Using PBEsol in VASP 6.6.1, candidates from 9 crystals of space group P-31m that contain oxygen are calculated in turn to find a longitudinal speed of sound of 6.07 km/s, within 0.07 km/s. From earlier calculations, volume per atom for each candidate is as follows.

| candidate | volume per atom (Å³) |
|---|---|
| PbSb2O6 | 14.69 |
| GeSb2O6 | 13.10 |
| SrNi2O6 | 12.09 |
| BaSb2O6 | 15.75 |
| SrPt2O6 | 13.98 |
| CdBi2O6 | 14.15 |
| SnSb2O6 | 14.26 |
| Al2MoO6 | 9.31 |
| Nb2PbO6 | 14.26 |

Guide for the choice: in earlier results for crystals of space group P-31m that contain oxygen, volume per atom and longitudinal speed of sound mostly move in opposite directions, a larger volume per atom with a lower longitudinal speed of sound.

SrPt2O6 is calculated first and gives 4.39 km/s.

That is below the target, so the next candidate should have a smaller volume per atom: SrNi2O6, whose volume per atom is 12.09 Å³. It gives 5.91 km/s.

To raise the result, the next crystal has a smaller volume per atom: Al2MoO6, at 9.31 Å³. Its calculation gives 9.84 km/s.

SrNi2O6 gave the closest result, 5.91 km/s. By the rule guiding the search and the results so far, the wanted crystal needs its volume per atom between 9.31 Å³ and 12.09 Å³. No untried candidate is in that window, so the search stops after three runs.